## The formation energy of crystals that contain cadmium: locating a target value

Calculations with PBEsol in Quantum ESPRESSO 7.5 are used to search 15 crystals that contain cadmium for one with a formation energy of -0.89 eV/atom, within 0.06 eV/atom. Only one candidate is calculated at a time. Earlier calculations give the volume per atom of the candidates, which is tabulated below.

| candidate | volume per atom (Å³) |
|---|---|
| MgCd3O4 (Amm2) | 15.068 |
| LiCdHg6 (P4/mmm) | 21.465 |
| CdGeH2O4 (Pm) | 8.888 |
| Cd5Te4Se (R3m) | 33.099 |
| Cr4CdFeS8 (F-43m) | 17.888 |
| CdHg4Te5 (R3m) | 34.690 |
| Be4CdSe3S2 (I-4m2) | 17.622 |
| CdSbO3 (R3) | 13.518 |
| MgSc4CdS8 (F-43m) | 21.428 |
| Ta2Cd2O7 (Fd-3m) | 12.706 |
| Mg2Cd4Te3Se3 (P3m1) | 30.696 |
| Ga2CdSe4 (I-4) | 25.134 |
| GaCd2AuO4 (Aem2) | 14.828 |
| MgCd4Te5 (R3m) | 34.154 |
| ZnCd3Te4 (P3m1) | 32.737 |

The selection is guided by earlier results for crystals that contain cadmium, in which a larger volume per atom mostly accompanies a higher formation energy.

A first calculation is made for CdGeH2O4, giving -1.34 eV/atom.

Since the result falls short of the target, the next candidate should have a larger volume per atom. GaCd2AuO4 is chosen (14.828 Å³), and -0.92 eV/atom is obtained.

Since the target of -0.89 eV/atom is met within the tolerance, this crystal is taken as the answer.